A screen of point defects in crystals that contain silicon by change in volume per atom

Out of 9 point defects in crystals that contain silicon, which one has a change in volume per atom of 1.56 % (within 0.09 %)? To find out, we calculated the change in volume per atom for the candidates one after the other, using LDA in CP2K. Here are the distances to the site's neighbours of all the candidates, as found in earlier calculations.

```
candidate	crystal structure	defect	mean distance to neighbours (Å)
MgSi2B2	Pnnm	25% N	1.63
Si5C	P-6m2	Sn-doped, cell of 36 atoms	2.45
Si3Ge3Sn2C2	R3m	Sb-doped, cell of 30 atoms	2.20
ZnSiAsP	Cc	Al-doped, cell of 32 atoms	2.37
NiSi	Pnma	12.5% Ga, −0.5% biaxial strain in the (001) plane	2.45
Ga4SiPb	R3m	6.25% Sn	2.92
Si7Ge3C4	R3m	8.33% P	2.27
Si3Ge3Sn2	P3m1	16.7% As	2.44
Si2GeC	Cmm2	25% As	2.35
```

Earlier results for point defects in crystals that contain silicon show that those with a larger distance to the site's neighbours mostly have a larger change in volume per atom. We used this to guide which candidate to try.

First we calculated Al-doped ZnSiAsP: 0.68 %. This is lower than we want, so we went to Si3Ge3Sn2 with 16.7% As, whose distance to the site's neighbours of 2.44 Å is larger. We get 1.55 %. This matches 1.56 % within the tolerance, so the search is over.